### Finding the biaxial strain in its plane that gives Pd2TeSeS2 (single layer) a chosen band gap

We want the biaxial strain in its plane that brings the band gap of Pd2TeSeS2 (single layer) to 1.30 eV. A deviation of up to 0.02 eV is accepted. The runs use PBE, in GPAW. The available settings are -1, 0, +1 and +2 %. No others can be run.

We start at 0 %. The result is 1.18 eV. The result lies below the target, and one run gives no direction. So we also run at +1 %, which gives 1.05 eV.

A straight line through the last two runs reaches the target at about −0.9 %. The nearest setting available is −1 %. It gives 1.30 eV. This is within the tolerance, so the search ends.